Finding a crystal with a target maximum zone-centre phonon frequency without LO shift among crystals that contain platinum

We search 16 crystals that contain platinum for a maximum zone-centre phonon frequency without LO shift of 279.7 cm⁻¹, within 10.0 cm⁻¹, and calculate the maximum zone-centre phonon frequency without LO shift for one candidate at a time with PBEsol in GPAW.

The table below lists the known mean atomic mass of each candidate.

```
candidate              mean atomic mass (u)
LiMg2Pt (Heusler)                     62.66
Li2GaPt (F-43m)                       69.67
Na2PtS2 (Immm)                        61.04
MnPt3 (Cu3Au type)                   160.04
PdPt (P4/mmm)                        150.75
AlCuPt (Imm2)                         95.20
PdPtTe2 (P-3m1)                      139.18
Li2CdPt (F-43m)                       80.34
PdPtSe2 (P-3m1)                      114.86
BePt2Si (Heusler)                    106.81
BaCdPt (P-6m2)                       148.27
NbPt (CsCl type)                     143.99
Co3Pt (Cu3Au type)                    92.97
TiCuPt (half-Heusler)                102.16
Pd5Pt3 (R-3m)                        139.67
TaPt (CsCl type)                     188.01
```

For crystals that contain platinum, earlier results link a higher mean atomic mass to a lower maximum zone-centre phonon frequency without LO shift in most cases, and this guides the choice.

Our first calculation treats PdPtSe2 and gives a maximum zone-centre phonon frequency without LO shift of 179.3 cm⁻¹. The value falls short of the target. We therefore try Li2CdPt, which has a lower mean atomic mass of 80.34 u, and obtain 373.5 cm⁻¹. Drawing a straight line through the last two points, we find the target at a mean atomic mass of roughly 97.01 u. We choose AlCuPt, whose mean atomic mass of 95.20 u lies closest, and obtain 286.1 cm⁻¹. That is close enough to 279.7 cm⁻¹, and the search ends with this crystal.